**Choice of biaxial strain in the (100) plane for a target density in WP2 (Cmc2_1)**

This entry determines, by MACE-MPA-0 calculations in MACE 0.3.16, the biaxial strain in the (100) plane at which WP2 (Cmc2_1) attains a density of 9.08 g/cm³ within 0.02 g/cm³. The available settings are limited to -2, -1, 0, +1 and +2 %. No other settings can be run.

At -1 % the result is 9.44 g/cm³.

With the value too high at this point, I use the fact that stretching a crystal usually lowers its density. Accordingly I run 0 % next, which gives 9.32 g/cm³.

A linear estimate from the last two runs puts the target near +2.0 %. I run at +2 %, the closest available setting, and get 9.08 g/cm³.

With this value inside the tolerance, the search is complete after three runs.